This workflow searches for the share of Sr replaced by Ca that brings the entropy at 298 K of SrTe (rock salt) to 42.1 J/(K·mol of atoms) (tolerance 0.3 J/(K·mol of atoms)). Each run is a PET-OMAD-S calculation in UPET. Calculations can be carried out only at 0, 25, 50, 75 and 100 %, so any answer is restricted to these settings.

At 25 %, the initial run yields 44.8 J/(K·mol of atoms).

Since the value is too high and one run gives no sense of direction, 50 % is tried next. The result is 43.6 J/(K·mol of atoms).

Drawing a straight line through the two most recent points suggests about 81 %. The closest setting that can be used is 75 %, yielding 42.0 J/(K·mol of atoms).

That is within the tolerance of the target value, and no further runs are needed.